At which share of S replaced by Te does the volume per atom of Cd4SeS3 (Cm) reach 29.8 Å³, within 0.3 Å³? Calculations with PBEsol+D3(BJ) in SIESTA 5.4.2 answer this question. For this search, the permitted settings are 0, 33.3, 66.7 and 100 % and no others.

The search begins at 100 %, which gives 32.0 Å³. A value that is too high, from a first run at an extreme setting, leaves settings on one side only. Next in line was 66.7 %, which gave 29.6 Å³. That is close enough to 29.8 Å³, so the search stops after two runs.